For KTaO3 (cubic perovskite) we search for the biaxial strain in the (001) plane that gives a mean nearest-neighbour distance of 2.197 Å within 0.002 Å. Each run is a PBE calculation in VASP. Only -2, -1, 0, +1 and +2 % are available as settings for a run.

Our first setting is 0 %. It gives 2.181 Å.

Our last value was too low, and since stretching a crystal usually moves its atoms apart, we know where to look next. The run at +2 % gives 2.196 Å. This is close enough to the target of 2.197 Å, and the search stops after two runs.